Finding a crystal with a set minimum direct gap among crystals that contain arsenic

Which of these 15 crystals that contain arsenic has a minimum direct gap of 1.76 eV, to within 0.20 eV? We work through them one at a time with PBEsol in VASP. Before starting, it helps to have the volume per atom of each candidate at hand. These values come from earlier calculations:

| candidate | volume per atom (Å³) |
|---|---|
| Ag2PbAsI (P3m1) | 26.731 |
| CsHgAs3O6 (R3) | 19.963 |
| Al3GaAs3P (Pmm2) | 22.207 |
| Al2Ga2Sb3As (P-4m2) | 27.454 |
| Al4AsP3 (P-43m) | 21.049 |
| MgVAsO6 (Cm) | 12.441 |
| Ga4As3P (P3m1) | 22.018 |
| B3Sb2As (I-4m2) | 16.453 |
| Zn2AsI (R3m) | 26.760 |
| Al7As6P (R3m) | 22.554 |
| Ca3AsPO8 (R3m) | 11.972 |
| AlGa6As7 (R3m) | 22.719 |
| LaAs3O9 (C222_1) | 15.548 |
| AlIn3As2P2 (R3m) | 25.437 |
| BaLi2MgAsPO8 (P3) | 11.586 |

Earlier results for crystals that contain arsenic show that those with a larger volume per atom mostly have a smaller minimum direct gap. We use this to guide the choice among the candidates.

For AlIn3As2P2, the first candidate, the minimum direct gap is 0.31 eV. Since we fell short, we look for a smaller volume per atom. CsHgAs3O6, at 19.963 Å³, gives 1.81 eV. The result lies within the tolerance, so this crystal is the one we wanted.